### Ni7Au (P4/mmm): biaxial strain in the (001) plane required for a given mean nearest-neighbour distance

Calculations with SevenNet-l3i5 in SevenNet were used to find at which biaxial strain in the (001) plane the mean nearest-neighbour distance of Ni7Au (P4/mmm) came to 2.418 Å, within 0.007 Å. The available settings were limited to -4.5, -3, -1.5 and 0 %, and no runs were made at other values.

The run at 0 % came first and gave 2.489 Å. -3 % was tried next and gave 2.439 Å. It had been chosen because the value was too high and because stretching a crystal usually moves its atoms apart. A linear estimate from the last two runs gave about -4.3 %, and the calculation was therefore made at -4.5 %, the nearest setting, yielding 2.406 Å. The search ended without a matching setting. Between -4.5 % and -3 %, which were adjacent, the results bracketed 2.418 Å without either lying within the tolerance. The nearest value, 2.406 Å, belonged to -4.5 %. A straight line through both results crossed 2.418 Å near -4.0 %.

The table below gives every run described above, in the order of execution.

```
strain (%),mean nearest-neighbour distance (Å)
0,2.489
-3,2.439
-4.5,2.406
```